The biaxial strain in the (001) plane at which the effective hole mass of SiO2 (rutile) reaches 1.270 mₑ, within 0.005 mₑ, was determined by calculations with r2SCAN in Quantum ESPRESSO 7.5. All structures used here had first been relaxed with PBEsol. Only -0.8, 0, +0.8 and +1.6 % are available as settings for these runs.

A first run was made at 0 % and gave 1.239 mₑ. Too low a value was obtained, and one run does not show which way to go. A second run at -0.8 % gave 1.208 mₑ.

A straight line through the last two runs reaches the target at about +0.80 %. The nearest available setting, +0.8 %, was run next and gave 1.272 mₑ. The target of 1.270 mₑ is met within the tolerance, so no further runs were needed.